Which of the 8 crystals that contain tantalum has a band gap of 4.222 eV, to within 0.080 eV? The band gap is calculated for one candidate at a time with HSE06 in VASP. The geometries used here were obtained from an earlier relaxation with PBEsol.

Each candidate's mean atomic mass has already been determined and is shown in the following table.

```
candidate   structure  mean atomic mass (u)
TaVO5          Pmc2_1                 44.56
Ta2CuAgO6         R32                 62.93
NaTaSe3           R3c                 88.17
TaNbCu6Se8      P-42m                 80.43
NaTaO3            R3c                 50.39
TaFeSe2O2        P2/m                 71.12
NaTaS3            R3c                 60.02
Ba2TaBiO6        Pmm2                 76.06
```

The search draws on a trend seen in earlier results for crystals that contain tantalum, where a higher mean atomic mass mostly comes with a smaller band gap.

The calculation for NaTaSe3, the first candidate, yields a band gap of 1.091 eV. As the value falls short of the target, a crystal with a lower mean atomic mass is chosen next. This is NaTaO3, at 50.39 u, and the result is 4.228 eV. This crystal meets the target of 4.222 eV, which concludes the search after two runs.